Matching a target elastic constant C13 within crystals that contain lanthanum

One at a time, candidates from 13 crystals that contain lanthanum are calculated with PBE in the unnamed plane-wave code, until one shows an elastic constant C13 of 23.91 GPa within 2.00 GPa.

The candidates and their formation energy, as found in earlier calculations, are as follows.

| candidate | formation energy (eV/atom) |
|---|---|
| LaAgBiSb (P4/nmm) | -0.6943 |
| LaZnSbO (P4/nmm) | -1.7448 |
| LaAl3O6 (R3) | -2.9865 |
| LaC2 (I4/mmm) | -0.2527 |
| Ba2LaSbO6 (R-3) | -2.5897 |
| LaMgGa (P-62m) | -0.4879 |
| La2SbBrF2 (P4mm) | -2.6002 |
| La2Al3BiO9 (P-3m1) | -2.8406 |
| LaSc2AlO6 (R3) | -3.2525 |
| KLaZr2O6 (P4/mmm) | -3.1778 |
| LaZr2CuO6 (P4/mmm) | -2.7314 |
| LaAl2GaO6 (R3) | -2.6874 |
| CaLa2CdAg4 (P4/mmm) | -0.2838 |

For crystals that contain lanthanum, earlier results suggest that the elastic constant C13 is mostly lower where the formation energy is higher. The choice of candidates follows this trend.

The first candidate is LaAl3O6, with an elastic constant C13 of 84.30 GPa. To bring the value down, a crystal with a higher formation energy is chosen: LaAgBiSb, at -0.6943 eV/atom. It gives 42.09 GPa. The result is above the target. The next candidate, LaC2, has a higher formation energy of -0.2527 eV/atom and gives 25.04 GPa. This is the crystal the search was looking for, found after three runs.